**A search of crystals that contain nitrogen for a given estimated Vickers hardness**

The task is to find a crystal with an estimated Vickers hardness of 19 GPa, within 1 GPa, among 9 crystals that contain nitrogen. The estimated Vickers hardness of each candidate is computed separately with PET-MAD-S 1.6 in UPET. Earlier calculations give the following values of mean nearest-neighbour distance for the candidates.

```
candidate    structure  mean nearest-neighbour distance (Å)
AlGaPN              Pm                                 2.04
Al2In4Sb4PN      P-4m2                                 2.54
B3P2N             P3m1                                 1.77
In6PN5              Cm                                 2.19
SiGeSnN4            Pm                                 1.82
Al2GaBN4          Fmm2                                 1.74
Ga2B3N5             Cm                                 1.64
Al2B4P5N            Cm                                 1.87
AlGa5N6             Cm                                 1.93
```

In earlier results for crystals that contain nitrogen, crystals with a larger mean nearest-neighbour distance mostly have a lower estimated Vickers hardness. This rule, which applies to crystals that contain nitrogen, directs the search.

The first candidate is AlGaPN. Its estimated Vickers hardness comes out as 10 GPa. The result falls short of the target. We therefore choose Al2GaBN4, whose mean nearest-neighbour distance is smaller (1.74 Å), and obtain 19 GPa. The search therefore ends with this crystal.